The biaxial strain in the plane normal to [001] required for a target shortest interatomic distance in SnO2 (rutile)

The aim was to find the biaxial strain in the plane normal to [001] for which the shortest interatomic distance of SnO2 (rutile) equals 2.067 Å within 0.003 Å. All runs used PBEsol in the unnamed plane-wave code. Calculations are available only at the following settings: -3, -2.4, -1.8, -1.2, -0.6 and 0 %.

The first setting, -0.6 %, gives a value of 2.054 Å. Because stretching a crystal usually moves its atoms apart, a value that is too low indicates on which side the target lies. The next run was therefore made at 0 % and yielded 2.066 Å. The result is within the tolerance, so no further runs were required.